I looked for a crystal among 12 crystals that contain aluminium with a band gap of 0.786 eV, within 0.100 eV, calculating the band gap for one candidate at a time with HSE06 in VASP. All calculations used structures that had previously been relaxed with r2SCAN. I used the already known mean atomic masses of the candidates, collected in the following table.

| candidate | mean atomic mass (u) |
|---|---|
| AlAuS2 (P6_3/mmc) | 72.02 |
| Al2BAs3 (P3m1) | 48.26 |
| AlGa3P4 (R3m) | 45.01 |
| AlIn2SbAs2 (I-4m2) | 88.04 |
| Al3InSb4 (I-42m) | 85.35 |
| Al2AgAuO4 (C2/m) | 52.85 |
| Al2SbAs (P-6m2) | 62.66 |
| Al5GaAs6 (P-4m2) | 54.51 |
| TiAlRhRu (P4mm) | 69.71 |
| Al2GaInSbP3 (P1) | 56.65 |
| Sc2AlIn3N6 (P2/m) | 45.45 |
| GaAl3N4 (Cc) | 25.84 |

To choose among the candidates, I relied on earlier results for crystals that contain aluminium: in these, the band gap is mostly smaller where the mean atomic mass is higher. For the first candidate, Al5GaAs6, the calculation gives 2.097 eV. Because this is too high, I picked AlAuS2 next, with a higher mean atomic mass (72.02 u). The calculation yields 2.443 eV. Against the rule of thumb, AlAuS2 moved the result away from the target. The mean atomic mass evidently does not determine the outcome alone, and the search continued. To bring the result down, I turned to AlIn2SbAs2, which has a higher mean atomic mass of 88.04 u. Its result is 0.784 eV. This crystal is therefore the one I was looking for.